For SiGeSn (Ima2), we searched for the share of Sn replaced by Pb that brings the density to 5.132 g/cm³, allowing a deviation of 0.080 g/cm³, using PET-MAD-S 1.6 as implemented in UPET. Runs are available at 0, 25, 50, 75 and 100 % and at no other settings.

Beginning at 0 %, we find 4.769 g/cm³. Because the first run was already at a limit of the range and came out too low, the remaining choices all fall on one side. 50 % was next in line and produced 5.559 g/cm³. The linear estimate based on the last two runs is about 23 %. Running at 25 %, the nearest setting on offer, gives 5.174 g/cm³. This meets the target of 5.132 g/cm³ within the tolerance, which concludes the search.